# Which of the crystals of space group Amm2 has the wanted effective hole mass

The question is which of 8 crystals of space group Amm2 has an effective hole mass of 0.7 mₑ, within 0.1 mₑ. I calculate the effective hole mass with rev-vdW-DF2 in CP2K 2026.2, one candidate at a time. Earlier calculations give the band gap for each candidate, listed below.

\begin{tabular}{lr}
\hline
candidate & band gap (eV) \\
\hline
Al2In2SbP3 & 0.4 \\
VIn2PO8 & 2.5 \\
ScInN2 & 0.8 \\
Pb2SeS & 0.8 \\
HgSbI2N & 1.3 \\
Zr3SnO8 & 2.7 \\
CeZr3O8 & 1.9 \\
Li5PS4Cl2 & 2.5 \\
\hline
\end{tabular}

The choice follows a trend from earlier results for crystals of space group Amm2: a larger band gap mostly comes with a larger effective hole mass. Li5PS4Cl2 goes first, at 1.4 mₑ. The value is too high. Next is HgSbI2N, with a smaller band gap of 1.3 eV, and it gives 0.9 mₑ. Since the result lies above the target, I pick ScInN2, whose band gap is smaller at 0.8 eV. It gives 0.7 mₑ. It falls within the tolerance, so this crystal is the one, found after three runs.